This section searches 12 crystals that contain gallium for a band gap of 1.40 eV ± 0.08 eV. Calculations use WC in SIESTA 5.4.2, one candidate at a time. Earlier calculations give the following volume per atom for each candidate.

| candidate | structure | volume per atom (Å³) |
|---|---|---|
| Ga2O3 | C2/m | 10.70 |
| Ga5AsP4 | I-4m2 | 20.99 |
| Al3GaOs2 | C2 | 14.00 |
| Ga5InBi3As3 | P3m1 | 28.52 |
| AlGa2As2P | P3m1 | 22.34 |
| Y2GaN3 | I4/mmm | 13.24 |
| Ga5InSb3As3 | Cm | 26.99 |
| LuGaO3 | C2/m | 12.07 |
| Sc2GaN3 | I4/mmm | 10.80 |
| Al2Ga2AsP3 | Pm | 21.27 |
| Ga2SbP | P3m1 | 24.66 |
| Al2GaP2N | P3m1 | 17.14 |

Among crystals that contain gallium, a larger volume per atom has mostly gone with a smaller band gap in earlier results, and the search uses this.

1. The first candidate is AlGa2As2P. Its band gap is 0.97 eV.
2. This is too low, so a crystal with a smaller volume per atom is next: Ga5AsP4, with 20.99 Å³. It gives 1.42 eV.

This crystal is the one that was looked for.